Target for this series: a volume per atom of 28.444 Å³ for SnPb4Se3S2 (R-3m), within 0.050 Å³, by adjusting the biaxial strain in the (0001) plane. Calculations are done with r2SCAN in VASP 6.6.1. The accessible settings are limited to -2, -1, 0, +1 and +2 %, and the answer is therefore confined to these values.

A first calculation was made at 0 %. It gave 27.903 Å³.

The present result is too low, and because stretching a crystal usually gives it more volume, the appropriate side of the range is clear. The next run, at +2 %, returned 28.427 Å³. The target is thus met within the tolerance, and the search concludes.